**A target elastic constant C44 among crystals that contain molybdenum**

The task is to find which of 11 crystals that contain molybdenum has an elastic constant C44 of 55.14 GPa, within 3.00 GPa. The elastic constant C44 is calculated for one candidate at a time with SevenNet-0 in SevenNet 0.13.0. Earlier calculations provide the volume per atom for the candidates as follows.

```
candidate         volume per atom (Å³)
TiCo6Mo (P4/mmm)                 11.63
CrMoC2 (R-3m)                     9.64
Zr3Mo2 (R-3m)                    19.65
CrMoO6 (P4/mmm)                  13.43
CoNiMoSi6 (P3m1)                 13.88
TiNbRuMo (F-43m)                 15.86
HfW2MoN2 (P4mm)                  12.65
CrMoC2 (P-3m1)                    9.68
Ta3Mo2 (R-3m)                    17.22
TiMoC (P3m1)                     12.83
FeMo7 (Im-3m)                    15.46
```

The choice of candidate follows a trend from earlier results for crystals that contain molybdenum: where the volume per atom is larger, the elastic constant C44 is mostly lower.

The first candidate is CrMoC2 (P-3m1), with an elastic constant C44 of 110.57 GPa. To lower the result, the search moves to a larger volume per atom, choosing FeMo7 (15.46 Å³). Its result is 7.26 GPa. The last two results define a straight line that meets the target at a volume per atom of about 12.78 Å³. The nearest remaining candidate, TiMoC at 12.83 Å³, yields 82.36 GPa. Drawing a straight line through the last two results places the target near a volume per atom of 13.78 Å³. Next is CoNiMoSi6 (13.88 Å³), which gives 43.95 GPa. A straight line through the last two results puts the target at a volume per atom of about 13.57 Å³. Of the remaining candidates, CrMoO6 comes nearest, at 13.43 Å³, and gives 45.54 GPa. Result of the search: no match. Over five runs, the computed values together with the search rule have placed the expected volume per atom between 12.83 Å³ and 13.43 Å³, and no untried candidate is in that range. The closest value obtained is 45.54 GPa for CrMoO6.